We want to find the biaxial strain in the (001) plane at which the effective electron mass of CdMoTeO6 (P-42_1m) comes to 1.335 mₑ, to within 0.010 mₑ, using rev-vdW-DF2 calculations in CP2K 2026.2. The setup allows runs at -4.5, -3, -1.5 and 0 % only, and nothing in between.

A first run at −1.5 % yields 1.538 mₑ.

This is too high. A single run says nothing about which way the value moves, so we tried −3 % as well and got 1.342 mₑ.

This lies close enough to the target value of 1.335 mₑ, so no further runs are needed.